Calculations with MACE-MPA-0 in MACE 0.3.16 are used to find the shear strain between [001] and [110] at which the mean nearest-neighbour distance of GaP (zinc blende) comes to 2.379 Å, within 0.001 Å. The runs are limited to 0, +1.5, +3 and +4.5 %, and no other settings can be calculated.

A first run was made at 0 %, giving 2.385 Å. The first run used an extreme setting and gave too high a value. The search can therefore proceed in one direction only, and +3 % is selected next. The result is 2.374 Å. According to a straight line through the last two points, the target lies at about +1.6 %. A run at the nearest setting, +1.5 %, yielded 2.379 Å. The result lies within the tolerance of the target, and no further runs are made. In total, three runs were required.